ScInO3 (R32): setting the lattice parameter a by way of the pressure

The question here is at which pressure the lattice parameter a of ScInO3 (R32) reaches 5.3411 Å, within 0.0030 Å, and we answer it with PBEsol calculations in GPAW. Keep in mind, though, that runs are possible at 0, 2, 4, 6 and 8 GPa and nowhere in between.

We start at 4 GPa, which gives 5.3673 Å. What we have so far is too high. Physics helps here: pressure usually shortens the lattice parameters. Following that, the next setting is 6 GPa, and it gives 5.3538 Å. Drawing a straight line through the last two points puts the target near 7.9 GPa, so we go to 8 GPa, the closest available setting, and get 5.3411 Å. That is close enough, and with three runs made the search is finished.